# Finding the biaxial strain in its plane at which WMoO6 (single layer) reaches a target film height

To answer at which biaxial strain in its plane the film height of WMoO6 (single layer) reaches 6.349 Å within 0.009 Å, runs with PET-MAD-S 1.6 in UPET are carried out. Only the settings -1.5, -0.75, 0, +0.75 and +1.5 % were available for the runs.

At 0 %, the first run yields 6.392 Å. One run does not reveal in which direction a lower value lies, so a second run is made at -0.75 %. The result is 6.438 Å.

From a straight line through the last two points, about +0.70 % should reach the target. Running at the nearest setting, +0.75 %, gives 6.350 Å. Here the tolerance is met, and the search stops after three runs in total.